Calculations with PBEsol, run in VASP, are used to find the biaxial strain in the (0001) plane that brings the maximum zone-centre phonon frequency without LO shift of Ga2AsP (P3m1) to 349.7 cm⁻¹, allowing 0.9 cm⁻¹ either way. Any answer has to come from a short list, since runs are available at -3, -1.5, 0 and +1.5 % and nowhere in between.

Starting at -3 %, we obtain 363.6 cm⁻¹.

The search began at an extreme setting, and the result came out too high. That leaves settings on one side only. Trying -1.5 % next gives 355.7 cm⁻¹.

A straight line through the last two runs reaches the target at about -0.4 %. The nearest available setting is 0 %, which gives 350.0 cm⁻¹.

Close enough to the target of 349.7 cm⁻¹, that result ends the search.